The thickness of a film with (001) faces is varied until the work function of TaC (rock salt) lies within 0.02 eV of 3.38 eV. The work function is obtained with PBEsol in GPAW 26.7.0. Only the settings 4.4, 6.7, 8.9 and 11.1 Å are available for calculation.

A first calculation at 8.9 Å gives 3.61 eV. The result is above the target. A second run at 11.1 Å is needed to find the direction. It gives 3.69 eV. This step went the wrong way. At 6.7 Å, on the opposite side, the result is 3.60 eV. The change was in the right direction but too small. A run further on, at 4.4 Å, gives 3.37 eV. This result matches the target of 3.38 eV within the tolerance. The search ends here, after four runs.

The table below lists all runs described above in the order in which they were made.

| thickness (Å) | work function (eV) |
|---|---|
| 8.9 | 3.61 |
| 11.1 | 3.69 |
| 6.7 | 3.60 |
| 4.4 | 3.37 |